### Selecting a crystal with a target maximum zone-centre phonon frequency without LO shift from crystals of space group P3m1

To identify a crystal with a maximum zone-centre phonon frequency without LO shift of 176.8 cm⁻¹ (tolerance 8.0 cm⁻¹) among 10 crystals of space group P3m1, rVV10 calculations were run in the unnamed code for one candidate at a time.

The table below gives the volume per atom for each candidate, as obtained in previous calculations.

```
candidate   volume per atom (Å³)
Hf2SeS3                   23.458
W4Te3Se3S2                22.432
GeBiSb3Se7                27.800
SnBiBr                    31.193
InGeSb3S7                 24.042
YGe2SbTe5                 31.691
HfZnGe2O5                 15.218
ZnPbTe2                   37.451
PTeI                      30.614
WSnSe2S2                  22.352
```

Candidates were selected using the trend found earlier for crystals of space group P3m1: a larger volume per atom mostly came with a lower maximum zone-centre phonon frequency without LO shift. For ZnPbTe2, the first crystal calculated, the result was 165.2 cm⁻¹. Since the value fell short of the target, the next candidate had a smaller volume per atom. This was YGe2SbTe5 (31.691 Å³), which gave 179.4 cm⁻¹. This matched the target of 176.8 cm⁻¹ within the tolerance, so this crystal was the one being looked for.